# Biaxial strain in the (010) plane as a control on the volume per atom of LaAg2 (Imma)

For LaAg2 (Imma), the question is which biaxial strain in the (010) plane yields a volume per atom of 23.36 Å³ within 0.02 Å³. Calculations with PBEsol, carried out in the unnamed code, provide the answer. It should be kept in mind that the calculations were restricted to 0, +1, +2 and +3 %.

The first run, at 0 %, gives 23.26 Å³. The current value is too low, and the physics offers a clear guide here: stretching a crystal usually gives it more volume. Following this, the search turns to +2 %, where the value is 23.50 Å³. A linear estimate from the last two results places the target near +0.8 %. We therefore run at +1 %, the closest available setting, and obtain 23.36 Å³. The value falls within the tolerance, and the search stops here, having used three runs.